**Strain normal to the plane of SiC (P6_3mc) as a function of biaxial strain in the (10-10) plane**

The aim is to find the biaxial strain in the (10-10) plane at which the strain normal to the plane of SiC (P6_3mc) reaches 0.5 %, within 0.1 %. Calculations with PBE in VASP 6.6.1 are used to answer this. Runs can be carried out at -3, -1.5, +1.5 and +3 %, and at no other settings.

For the first run, at +1.5 %, the value obtained is −0.5 %.

It is known that a crystal that is stretched in a plane usually gets thinner across it. With the current value too low, the search therefore continues at −1.5 %, where the result is 0.5 %.

With this value inside the tolerance, no further runs are needed.